# The effective hole mass of crystals of space group R3m and a search for a target value

There are 13 crystals of space group R3m to choose from, and the one wanted has an effective hole mass of 1.821 mₑ, to within 0.070 mₑ. Its effective hole mass is found by calculations with PBE in VASP, done for one candidate after another. The minimum direct gap of each candidate is already known from earlier calculations and is listed in the table below.

```
candidate,minimum direct gap (eV)
Zn7Te5Se2,0.53
AlB4N5,3.94
Zn2In2CdO6,0.42
Al3GaInAs5,0.33
Na2ZrAlBO6,3.01
MgZn7O8,0.78
SnC,0.68
Al3In2P5,1.62
ScInCdO4,1.25
Al3In2As3P2,0.75
Sc4AlIn2N7,1.73
Al4InN5,1.27
Zn5Te4S,0.49
```

Previous results for crystals of space group R3m indicate that the effective hole mass is mostly larger where the minimum direct gap is larger. This relation guided the search. Starting with Al3GaInAs5, the effective hole mass comes out as 0.138 mₑ. Since the result is below the target, a crystal with a larger minimum direct gap is chosen next. This is Na2ZrAlBO6, whose minimum direct gap is 3.01 eV, and it gives 1.846 mₑ. This result is close enough to the target of 1.821 mₑ, so the search ends with this crystal after two runs.